Searching among crystals of four elements for a wanted volume per atom

There are 12 crystals of four elements to choose from. The target is a volume per atom of 19.0 Å³, with a tolerance of 0.7 Å³. The candidates are calculated one after another with r2SCAN in VASP. The mean atomic mass does not need to be calculated. The table lists it for every candidate.

```
candidate             mean atomic mass (u)
MgSnBiP (I2_12_12_1)                  95.7
HfV2SiC4 (P3m1)                       44.6
InPbBiTe4 (I-4m2)                    148.8
LiNb2AlO6 (Pmm2)                      31.6
Na3SbSeS3 (R3m)                       45.7
Zr2TiMoN2 (Amm2)                      59.0
CdGeAsP (I2_12_12_1)                  72.7
NbInPb2O6 (P4/mmm)                    71.8
MnFeNi3Pd3 (P4mm)                     75.8
AlIn3SbAs3 (P3m1)                     89.7
Al2In4Sb3As3 (Cm)                     91.9
Mg2AlAgS4 (I-4)                       39.0
```

Earlier results for crystals of four elements show a trend. Those with a higher mean atomic mass mostly have a larger volume per atom. We use this to guide the choice.

First, InPbBiTe4 is calculated. The result is 35.5 Å³. The value lies above the target. A crystal with a lower mean atomic mass is therefore next. This is AlIn3SbAs3, at 89.7 u. The result is 28.7 Å³. This result is too high. So the next candidate should have a lower mean atomic mass. I chose Na3SbSeS3, with a mean atomic mass of 45.7 u. It gives 23.9 Å³. This is too high. The next choice is LiNb2AlO6, which has a lower mean atomic mass of 31.6 u. Its result is 11.5 Å³. Following a linear estimate, the target should lie at a mean atomic mass of about 40.1 u. No remaining crystal is closer to this than Mg2AlAgS4, at 39.0 u. Its result is 21.9 Å³. After five runs, no matching crystal was found. The search rule and the earlier results set the expected mean atomic mass between 31.6 u and 39.0 u. However, no untried candidate has a mean atomic mass in this interval. The nearest result belongs to Mg2AlAgS4, with a value of 21.9 Å³.